Among 11 crystals of space group R-3m that contain oxygen, we look for one with a band gap of 6.476 eV, within 0.200 eV. We calculate candidates one by one with G0W0@PBE in VASP 6.6.1. PBEsol supplies the relaxed structures on which these calculations rest.

For each candidate, the table gives the known mean atomic mass.

\begin{tabular}{lr}
\hline
candidate & mean atomic mass (u) \\
\hline
LaOF & 58 \\
K2Sn2O3 & 52 \\
NaScO2 & 25 \\
Cu3AgO2 & 55 \\
ZrTiO4 & 34 \\
MgZnO2 & 30 \\
RbTlO2 & 80 \\
MgCdO2 & 42 \\
NaRhO2 & 39 \\
GaCuO2 & 41 \\
Rb2Sn2O3 & 65 \\
\hline
\end{tabular}

Earlier results on crystals of space group R-3m that contain oxygen point to a trend: where the mean atomic mass is higher, the band gap is mostly smaller. This trend guides the choice.

For Cu3AgO2, our first candidate, the band gap is 1.389 eV. Too low. A lower mean atomic mass should help, so we try NaScO2 (25 u) and get 6.447 eV. The result lies within the tolerance of the target, which makes this the crystal we seek.